The question is which of 11 point defects in crystals that contain germanium has a defect formation energy of 0.93 eV, within 0.10 eV. The defect formation energy is calculated with PBE in GPAW, one candidate at a time.

For reference, the table gives the maximum shift of a host atom of all candidates. The numbers are from earlier calculations.

| candidate | crystal structure | defect | max. shift of a host atom (Å) |
|---|---|---|---|
| SiGe3O8 | P2/m | Ge vacancy (site 1 of 2), cell of 47 atoms | 0.101 |
| SnGeSiC | P3m1 | Si-on-Ge antisite, cell of 36 atoms | 0.034 |
| Ge3Sn | P-4m2 | Ge-on-Sn antisite, cell of 32 atoms | 0.128 |
| GeSn | R-3m | Ge vacancy, cell of 27 atoms | 0.675 |
| Si13Ge3 | R3m | Si vacancy (site 3 of 5), cell of 31 atoms | 0.876 |
| Ge2Sn | P3m1 | F interstitial, cell of 25 atoms | 0.040 |
| SiGe7 | Cm | Ge vacancy (site 6 of 7), cell of 31 atoms | 0.353 |
| GeSnO4 | Cmmm | O vacancy (next to 2 Ge and 1 Sn), cell of 23 atoms | 0.760 |
| Nb3Ge | Pm-3n | Nb-on-Ge antisite, cell of 32 atoms | 0.035 |
| Ge3C | P3m1 | Ge vacancy (next to 3 C), cell of 35 atoms | 0.567 |
| Li4SiGeS6 | Cm | S vacancy (site 3 of 4), cell of 35 atoms | 0.632 |

The choice of candidate relies on earlier results for point defects in crystals that contain germanium. In those results, the defect formation energy is mostly higher where the maximum shift of a host atom is larger.

The first candidate is the O vacancy in GeSnO4. Its defect formation energy comes out as 3.56 eV. This lies above the target. Next is the Ge vacancy in Ge3C, whose maximum shift of a host atom is smaller, at 0.567 Å. Its result is 1.01 eV. The result is within the tolerance of the target. This crystal is the answer, found after two runs.